The aim was to identify the biaxial strain in the (001) plane at which PbS (rock salt) has a band gap of 0.65 eV, within 0.01 eV. To this end, r2SCAN calculations were carried out with GPAW 26.7.0. Runs can be performed only at the settings 0, +1, +2 and +3 %, and no intermediate values are accessible.

At 0 %, a value of 0.63 eV was obtained. The first run was performed at an end of the range of settings and fell short of the target. The remaining candidates therefore lay on one side only, and the calculation was repeated with +1 %, giving 0.69 eV. The search ends without a suitable setting. The target of 0.65 eV lies between the results for the neighbouring settings 0 % and +1 %, but neither of them is within the tolerance. The closest result, 0.63 eV, is obtained with 0 %. Linear interpolation between the two results places the target at approximately +0.3 %.